### Screening crystals that contain barium for a target Young's modulus

Among 11 crystals that contain barium, a crystal with a Young's modulus of 75 GPa, within 7 GPa, was sought. Candidates were calculated one after another using PBEsol in Quantum ESPRESSO 7.5.

Earlier calculations had already given formation energy for every candidate. These values are listed below.

```
candidate     structure  formation energy (eV/atom)
Ba3GeSe4          Pm-3m                     -1.4542
Ba2HF3              R3m                     -3.0442
RbBa2PCl2         P-6m2                     -1.7133
Ba3PbF8           Pm-3m                     -3.5014
Ba4Se3S           Pm-3m                     -2.0687
BaSrGe     half-Heusler                     -0.4814
Ba4S3O            Pm-3m                     -2.1175
BaSi               Cmcm                     -0.4895
Ba2ZrO4          I4/mmm                     -3.1881
BaZrO3           I4/mcm                     -3.3944
Ba2HfTiO6          P4mm                     -3.3476
```

Among crystals that contain barium, a higher formation energy had mostly gone with a lower Young's modulus in earlier results, and the choice was guided by this. The first calculation, for Ba2ZrO4, gave 152 GPa. The value was too high. The search moved to a higher formation energy with Ba4Se3S (-2.0687 eV/atom), which gave 60 GPa. A straight line through the last two results put the target at a formation energy of about -2.2512 eV/atom. Of the remaining candidates, Ba4S3O came nearest, with -2.1175 eV/atom, and it gave 71 GPa. With a result within the tolerance around the target of 75 GPa, this crystal was taken as the match after three runs.